## Finding a crystal with the required band gap among crystals that contain chlorine

We seek, among 9 crystals that contain chlorine, one with a band gap of 3.51 eV (tolerance 0.10 eV). Candidates are calculated one by one with PBEsol in GPAW. The candidates and their formation energies, as found in earlier calculations, are given in the table.

```
candidate             formation energy (eV/atom)
Ag2AuCl3 (Cmcm)                            -0.28
RbAu3IBrCl2 (P4/mmm)                       -0.26
Na6HS2Cl (C2)                              -0.92
Na3I2Cl (C2/c)                             -1.55
KHClF (Ima2)                               -1.83
CsNbCl3 (P6_3/mmc)                         -1.49
Cs2Ge2Br3Cl3 (P-4m2)                       -1.34
Cs2Pb2BrCl5 (I4/mmm)                       -1.53
AlCuCl4 (Cmmm)                             -1.13
```

For crystals that contain chlorine, earlier results show the band gap is mostly smaller where the formation energy is higher. That points the way.

We begin with Ag2AuCl3, which gives 0.18 eV. Too low, so CsNbCl3 is tried next, with its lower formation energy of -1.49 eV/atom. Result: 0.00 eV. Against expectation, CsNbCl3 moved away from the target. The formation energy is therefore not decisive on its own. The search continues. Since the value falls short of the target, we choose a lower formation energy: KHClF (-1.83 eV/atom), which gives 5.18 eV. The linear estimate for the formation energy is about -1.72 eV/atom. The nearest candidate left is Na3I2Cl (-1.55 eV/atom), giving 3.58 eV. That is close enough to the target, so this crystal is the answer.